**Searching over the biaxial strain in the (001) plane for a wanted mean nearest-neighbour distance of ZrO2 (P4_2/nmc)**

The mean nearest-neighbour distance of ZrO2 (P4_2/nmc) depends on the biaxial strain in the (001) plane. We look for the biaxial strain in the (001) plane that gives 2.0778 Å, within 0.0020 Å. For this we run PBEsol calculations in SIESTA 5.4.2. Only a fixed set of settings is available. These are -2.4, -1.6, -0.8 and 0 %.

We begin with 0 %. This gives 2.0820 Å.

Our value is too high. It is known that stretching a crystal usually moves its atoms apart. This points to -0.8 % as the next setting. With -0.8 %, the value is 2.0739 Å. The search ends without a match. The results for -0.8 % and 0 % lie on either side of 2.0778 Å. Both miss the tolerance. We report -0.8 %, with 2.0739 Å, as the closest. Between the two results, a straight line reaches 2.0778 Å at about -0.41 %.